Calculations with PBEsol in Quantum ESPRESSO 7.5 are used to find a suitable biaxial strain in the (001) plane for GaP (zinc blende). The target is a strain normal to the plane of -1.4 %. The tolerance is 0.1 %. Only the settings -1.5, -0.75, +0.75 and +1.5 % are available for runs.

Run one uses +0.75 %. It yields -0.7 %. The current value is too high. It is known that a crystal that is stretched in a plane usually gets thinner across it. The search therefore moves to +1.5 %, which gives -1.4 %. The target of -1.4 % is reached within the tolerance. The search stops after two runs.